Finding the biaxial strain in the (001) plane that gives RbLiTa2O6 (Amm2) the density we want

At which biaxial strain in the (001) plane does RbLiTa2O6 (Amm2) reach a density of 6.96 g/cm³, within 0.01 g/cm³? We answer that by running revPBE calculations in SIESTA 5.4.2. The runs are limited to -3, -2, -1 and 0 %, with nothing in between.

Our first run is at 0 %, and it comes out at 6.88 g/cm³.

We know that stretching a crystal usually lowers its density. With the current value too low, the sensible next step is −1 %, and that gives 6.96 g/cm³. That lands inside the tolerance around the target of 6.96 g/cm³, so we stop.